Crystals that contain hafnium screened by density of states near the Fermi level

Calculations with PBE in CP2K 2026.2 are used to find which of 11 crystals that contain hafnium has a density of states near the Fermi level of 0.551 states/eV per atom. Candidates are taken one by one, and a deviation of up to 0.040 states/eV per atom is accepted. The table below gives the mean nearest-neighbour distance of every candidate, taken from earlier calculations.

| candidate | structure | mean nearest-neighbour distance (Å) |
|---|---|---|
| ZrHf2WN4 | P-3m1 | 2.26 |
| HfNiRuSi2 | I-4m2 | 2.44 |
| Li2HfTa | Pmm2 | 2.82 |
| HfGa5Co | P4/mmm | 2.58 |
| HfTa2C3 | P-3m1 | 2.24 |
| ZrHf | CsCl type | 3.08 |
| HfNiSiGe | Pm | 2.48 |
| HfCo2Pt2 | I4/mmm | 2.58 |
| Hf3Sb | P6_3/mmc | 3.09 |
| Hf2GeSn | R3m | 2.80 |
| HfC | rock salt | 2.31 |

For crystals that contain hafnium, earlier results show that the density of states near the Fermi level is mostly higher where the mean nearest-neighbour distance is larger. This helps in choosing which candidate to try.

The first calculation, for HfCo2Pt2, gives 0.768 states/eV per atom.

The result is above the target. A crystal with a smaller mean nearest-neighbour distance is next, HfNiRuSi2 at 2.44 Å, and it gives 0.465 states/eV per atom.

A straight line through the last two results reaches the target at a mean nearest-neighbour distance near 2.48 Å. Next is HfNiSiGe, closest at 2.48 Å, which gives 0.541 states/eV per atom.

The result meets the target value 0.551 states/eV per atom. This crystal is the one sought, found after three runs.